Among 11 crystals of space group P-3m1 that contain selenium, we seek one whose mean nearest-neighbour distance is 2.55 Å, to within 0.01 Å. Each candidate is calculated in turn with PET-OMAD-S+D3(BJ), using UPET. The mean atomic mass of each candidate is already known and is listed below.

```
candidate,mean atomic mass (u)
WMoSe4,99.28
MoSeS,68.99
Mg2Al2Se5,55.27
WSeS,98.29
W2TeSe3,122.03
W2Se3S,106.11
LiGaSe2,58.65
Al2SeS,41.25
Mo2Se3S,76.81
BiSe,143.98
MoTeSe,100.84
```

The choice is guided by a tendency seen in earlier results for crystals of space group P-3m1 that contain selenium: a higher mean atomic mass mostly goes with a larger mean nearest-neighbour distance. The search starts at WMoSe4, whose calculated mean nearest-neighbour distance is 2.51 Å. Since the value is too low, the next candidate should have a higher mean atomic mass. We choose W2Se3S (106.11 u), which gives 2.47 Å. For W2Se3S, the value moved away from the target rather than toward it. The mean atomic mass is therefore not the only factor, and the search goes on. Since the value is too low, the next candidate should have a higher mean atomic mass. We choose W2TeSe3 (122.03 u), which gives 2.55 Å. This crystal is therefore the one sought, and the search ends here.